The question is at which biaxial strain in the (001) plane the in-plane stress of ZnH6C2 (P2_1/c) reaches -0.143 GPa, within 0.010 GPa. We answer it with HSE06+D3(BJ) calculations in the unnamed code. Runs exist for -2, -1, +1 and +2 %. Those are the only settings we can pick from.

Our first setting is -2 %, and it gives -0.192 GPa.

The value so far is too low. We know that more stretching needs more tensile stress, so the next setting should lie on the side that corrects this. That points to +1 %, which gives 0.056 GPa.

If we draw a straight line through the last two runs, it reaches the target at about -1.4 %. The nearest setting we can use is -1 %, and that gives -0.142 GPa.

This result is within the tolerance, which ends the search.